# Mean nearest-neighbour distance of crystals of space group I4_1/a that contain oxygen and selection of a candidate

The aim is to identify which of 8 crystals of space group I4_1/a that contain oxygen has a mean nearest-neighbour distance of 1.925 Å, within 0.004 Å. The mean nearest-neighbour distance is calculated for one candidate at a time with PET-MAD-S 1.6 in UPET 0.3.1.

The table below lists the candidates together with their mean atomic mass, which is available beforehand.

```
candidate  mean atomic mass (u)
BaMoO4                       50
ZrGeO4                       38
LaNbO4                       49
CaSeO4                       31
BaWO4                        64
SrWO4                        56
HfTiO4                       48
CaWO4                        48
```

In earlier results for crystals of space group I4_1/a that contain oxygen, the mean atomic mass and the mean nearest-neighbour distance mostly rise together: a higher mean atomic mass goes with a larger mean nearest-neighbour distance. This trend is used in selecting the next candidate.

Starting with ZrGeO4, a value of 1.833 Å was obtained. As the last result is too low, SrWO4, with a higher mean atomic mass (56 u), was calculated next and gave 1.917 Å. To bring the value up, the next pick had a higher mean atomic mass. It was BaWO4, whose mean atomic mass was 64 u, and the result was 1.944 Å. The range from 56 u to 64 u is indicated for the mean atomic mass of the wanted crystal by the results so far and by the rule used to guide the search. No untried candidate is found in that range, so the search is closed without a result. The closest value obtained was that of SrWO4, 1.917 Å.